Picking one of the crystals that contain indium by its band gap

Question: which of 12 crystals that contain indium reaches a band gap of 1.498 eV, within 0.100 eV? Candidates are taken one by one and calculated with rSCAN in VASP. The table below collects the mean nearest-neighbour distance for every candidate, as found in earlier calculations.

<table>
<tr><th>candidate</th><th>structure</th><th>mean nearest-neighbour distance (Å)</th></tr>
<tr><td>GaIn3P4</td><td>P-43m</td><td>2.452</td></tr>
<tr><td>In2AsP</td><td>P-4m2</td><td>2.586</td></tr>
<tr><td>In4SbAs3</td><td>P-43m</td><td>2.683</td></tr>
<tr><td>AlInO3</td><td>C2/m</td><td>1.921</td></tr>
<tr><td>MgScInC2</td><td>P-4m2</td><td>2.289</td></tr>
<tr><td>YSc3In2N6</td><td>Amm2</td><td>2.250</td></tr>
<tr><td>Al2GaInN4</td><td>Pm</td><td>1.918</td></tr>
<tr><td>ScInO3</td><td>C2/m</td><td>2.053</td></tr>
<tr><td>LaInO3</td><td>P3m1</td><td>2.258</td></tr>
<tr><td>In2Au</td><td>antifluorite</td><td>2.854</td></tr>
<tr><td>Rb2InAgF6</td><td>Fm-3m</td><td>2.320</td></tr>
<tr><td>InAuPd</td><td>half-Heusler</td><td>2.728</td></tr>
</table>

Among crystals that contain indium, a larger mean nearest-neighbour distance has mostly gone with a smaller band gap in earlier results. The search uses this to pick candidates.

We start with In2AsP. Its band gap comes out as 0.500 eV.

The result is too low. We move to a crystal with a smaller mean nearest-neighbour distance, Rb2InAgF6 (2.320 Å), which gives 2.205 eV.

A linear estimate through the last two points gives a mean nearest-neighbour distance of about 2.430 Å. The remaining crystal closest to that is GaIn3P4, at 2.452 Å. It comes out at 1.200 eV.

The runs are finished, with no crystal reaching the target. The search rule and the results collected so far suggest a mean nearest-neighbour distance between 2.320 Å and 2.452 Å. Among the candidates not yet tried, none falls between these two values. The best result came from GaIn3P4, at 1.200 eV.